### Searching point defects in crystals that contain copper for a target substitution energy

Target: a substitution energy of 0.8 eV, within 0.1 eV. The candidates are 8 point defects in crystals that contain copper. Their substitution energy is calculated one by one with N12 in VASP 6.6.1. Earlier calculations supply the change in volume per atom. The table gives it for every candidate.

| candidate | crystal structure | defect | change in volume (%) |
|---|---|---|---|
| AlCu2BS4 | I-4 | Zn-doped, cell of 32 atoms | 0.458 |
| Cu2GeSe2S | Cmc2_1 | P-doped, cell of 36 atoms | -0.257 |
| CuBC4N4 | P-43m | Ag-doped, cell of 40 atoms | 4.415 |
| Cu2HgSnSe4 | I-42m | In-doped, cell of 40 atoms | -0.193 |
| Cu2ZnSnSe4 | I-42m | Li-doped, cell of 40 atoms | 0.499 |
| Ga2CuAsSe2 | I-4m2 | Sn-doped, cell of 54 atoms | 1.051 |
| CuInS2 | P-4m2 | As-doped, cell of 32 atoms | 0.866 |
| TiAlCu2 | Heusler | Nb-doped, cell of 32 atoms | 0.188 |

Earlier results cover point defects in crystals that contain copper. In them, a higher substitution energy usually accompanies a larger change in volume per atom. That trend guides which candidate comes next.

The search starts with Li-doped Cu2ZnSnSe4. The result is -1.5 eV. The value falls short. A larger change in volume per atom should help. Ag-doped CuBC4N4 has 4.415 % and gives 0.9 eV. It matches the target of 0.8 eV. The search stops after two runs.